Finding the thickness of a hydrogen-capped film with (110) faces that gives SiGe (zinc blende) a chosen electron affinity

This search uses PBE in Quantum ESPRESSO to find the thickness of a hydrogen-capped film with (110) faces at which SiGe (zinc blende) reaches an electron affinity of 3.566 eV within 0.030 eV. The calculations can only be run at the following settings: 4, 9.9, 15.9 and 21.8 Å.

At 4 Å, the starting point, the calculation yields 2.886 eV.

We started at the edge of the range of settings. That result was too low, which left only the settings on one side as candidates. Of these, 15.9 Å came next, with a result of 3.550 eV. That is close enough to the target of 3.566 eV, and no further runs were needed. In total the search took two runs.